**The biaxial strain in the (0001) plane at which MgSiN2 (R3m) reaches a given density**

The target is a density of 3.214 g/cm³ for MgSiN2 (R3m), within 0.020 g/cm³. The setting to vary is the biaxial strain in the (0001) plane. Each run uses PET-OMat-S+D3(BJ) in UPET. We can run the calculation at -3, -1.5, 0, +1.5 and +3 % only.

We begin at -1.5 % and get 3.176 g/cm³. The result is too low. Recall that stretching a crystal usually lowers its density. We therefore try -3 % and get 3.260 g/cm³. The search ends without a match. 3.214 g/cm³ falls between the results of the neighbouring settings -3 % and -1.5 %, but neither is within the tolerance. The closest is -1.5 %, at 3.176 g/cm³. Interpolating in a straight line gives about -2.2 %.